To find the share of Y replaced by Sc that brings the lattice parameter a of YCu (CsCl type) to 3.238 Å (within 0.010 Å), I ran a series of r2SCAN calculations with the unnamed plane-wave code. You can't pick an arbitrary value here. Runs are possible only at 0, 25, 50, 75 and 100 %.

I started at 0 %, which gives 3.463 Å.

Too high on the first try, and that try was already at one end of the range. So the remaining candidates all lie on one side, and the next run uses 25 %, giving 3.410 Å.

Moving on in the same direction, to 75 %, gives 3.296 Å.

That step went the right way but not far enough, so the next run is further on, at 100 %. It gives 3.236 Å.

That is within the tolerance, so the search stops here.